# Matching a wanted formation energy within crystals of four elements

The aim is to find, among 11 crystals of four elements, one with a formation energy of -1.5340 eV/atom to within 0.0900 eV/atom. Each candidate is calculated in turn with PBE in Quantum ESPRESSO.

The known mean atomic mass of all candidates is listed in the following table.

```
candidate           mean atomic mass (u)
Na2CrCoO4 (P-3m1)                  27.61
Al2In3Sb3N2 (Imm2)                 79.17
Zn2GaIn3O8 (R-3m)                  48.07
Ni7PtSi3Ge (Pm)                    63.57
TaV4FeO12 (Cmmm)                   35.14
SrCaRu2O6 (P4/mmm)                 42.58
Al4AsP2N (R3m)                     32.35
Ti2V2Si3Sn (Pm)                    50.07
AlGa3Bi2P2 (Amm2)                  89.51
Cs2SnPbI6 (P4/mmm)                135.31
Ba2ZrTiO6 (P4mm)                   50.97
```

In earlier results for crystals of four elements, the mean atomic mass and the formation energy mostly rose together, with a higher mean atomic mass matching a higher formation energy. This informs which candidate comes next.

The first candidate is Ti2V2Si3Sn, and its formation energy comes out as -0.3503 eV/atom. To bring the value down, the next candidate has a lower mean atomic mass. This is Na2CrCoO4 at 27.61 u, giving -1.5737 eV/atom. That meets the target of -1.5340 eV/atom within the tolerance. The search ends here, after two runs.